# The biaxial strain in the (111) plane that gives CdTe (zinc blende) a chosen band gap

We seek the biaxial strain in the (111) plane for which the band gap of CdTe (zinc blende) equals 0.577 eV within 0.010 eV. The calculations are done with PBEsol using SIESTA 5.4.2. The set of possible settings was limited to 0, +1, +2 and +3 %.

Run one is at 0 %, with a result of 0.761 eV. Since the first setting lies at one end of the range, a result that is too high leaves only one side open. The search moves to +2 %. This run gives 0.571 eV. The result falls within the tolerance. In total, the search took two runs. By interpolation, the setting for exactly 0.577 eV is about +1.94 %.